This section finds the biaxial strain in the (0001) plane at which LiTaO3 (R3c) has a volume per atom of 10.594 Å³, within 0.020 Å³. The runs use PBEsol in VASP. The calculations cover only the settings 0, +0.75, +1.5 and +2.25 %.

The first run, at +0.75 %, gives 10.636 Å³.

So far the value is too high. It is known that stretching a crystal usually gives it more volume. The search therefore moves to 0 %, which gives 10.526 Å³. The settings 0 % and +0.75 % are neighbours. The target of 10.594 Å³ lies between their results. Neither result is within the tolerance. The closest is +0.75 %, with 10.636 Å³. A straight line between the two results reaches the target at about +0.46 %.